# Finding the biaxial strain in the (001) plane that gives SiGe2Sn3 (Imm2) a set density

For SiGe2Sn3 (Imm2), the biaxial strain in the (001) plane that gives a density of 5.240 g/cm³, within 0.010 g/cm³, is sought with PBEsol calculations in VASP 6.6.1. The search is limited to runs at -2, -1, 0, +1 and +2 %.

Starting at +2 % gives 5.137 g/cm³.

The value so far is too low. Since stretching a crystal usually lowers its density, the next run uses +1 %, which gives 5.188 g/cm³.

The last two runs, joined by a straight line, point to about 0.0 %. 0 % is the closest available and gives 5.243 g/cm³.

The result lies within tolerance, and the search is complete after three runs.